This entry determines the share of Se replaced by Te at which the lattice parameter a of GaIn5Se6 (single layer) reaches 4.322 Å, within 0.020 Å, using SevenNet-0 calculations in SevenNet. Runs exist for 0, 16.7, 66.7, 83.3 and 100 % only.

At 100 %, the starting point, the result is 4.382 Å. Too high a value at the very first setting, which lies at one end of the range, leaves settings on one side only. Of these, 66.7 % is tried next and gives 4.264 Å. On a straight line through the previous two results the target falls at about 83 %. Running at 83.3 %, the nearest setting, gives 4.318 Å. Here the result is close enough to 4.322 Å to fall within the tolerance, which ends the search.